## The strain along [010] under uniaxial stress at which Sn4Se3S5 (Cm) reaches a target band gap

The band gap of Sn4Se3S5 (Cm) is to be brought to 0.424 eV, within 0.020 eV, by adjusting the strain along [010] under uniaxial stress. Each setting is calculated with PBEsol using GPAW. Calculations are available only at the following settings: -3.6, -2.4, -1.2 and 0 %.

The search begins at 0 %, which gives 0.510 eV. The first run was made at a setting at one end of the range, and its value was too high, so only settings on one side remain. The next run therefore uses -2.4 %, which gives 0.315 eV.

Drawing a straight line through the last two results gives about -1.1 % for the target. The run is made at -1.2 %, the nearest available setting, and yields 0.421 eV. The result agrees with the target of 0.424 eV within the tolerance, so the search stops here.

The complete record of these runs follows, arranged in the order in which they were performed.

| strain (%) | band gap (eV) |
|---|---|
| 0 | 0.510 |
| -2.4 | 0.315 |
| -1.2 | 0.421 |